Among 12 films that contain gallium, we look for one whose surface energy is 1.46 J/m², give or take 0.06 J/m², using r2SCAN in the unnamed code to calculate one candidate after another. Earlier calculations supply one number per candidate, the mean nearest-neighbour distance:

```
candidate	crystal structure	film	mean nearest-neighbour distance (Å)
AlGa4P5(100)	Imm2	5.8 Å	2.33
MgGa2SiN4(100)	I-42m	11.4 Å	1.82
AlGaAsP(010)	Cm	11.8 Å	2.37
Al4GaSb5(100)	Imm2	6.5 Å	2.66
Al2Ga2GeO8(001)	C2/m	22.9 Å	1.83
Ga2BiSb(11-20)	R3m	11.2 Å	2.67
GaFe3(311)	Cu3Au type	4.3 Å	2.43
GaAlSb2(110)	I-42d	8.7 Å	2.65
LiGaAu(110)	half-Heusler	6.4 Å	2.52
Ga4SbAsP2(11-20)	R3m	4.1 Å	2.35
AlGaBi2(11-20)	P3m1	11.2 Å	2.73
NbGaO4(001)	P2/c	7.4 Å	1.89
```

The search is guided by earlier results for films that contain gallium, in which a larger mean nearest-neighbour distance usually came with a lower surface energy. The first candidate is AlGaBi2(11-20), with a surface energy of 0.38 J/m². The value falls short, which calls for a smaller mean nearest-neighbour distance. Next comes AlGa4P5(100), with 2.33 Å, and it yields 1.00 J/m². The result is too low. Aiming higher, we pick a candidate with a smaller mean nearest-neighbour distance, namely NbGaO4(001) with 1.89 Å, and obtain 1.48 J/m². The value lies within the tolerance, which makes this crystal the answer to the search.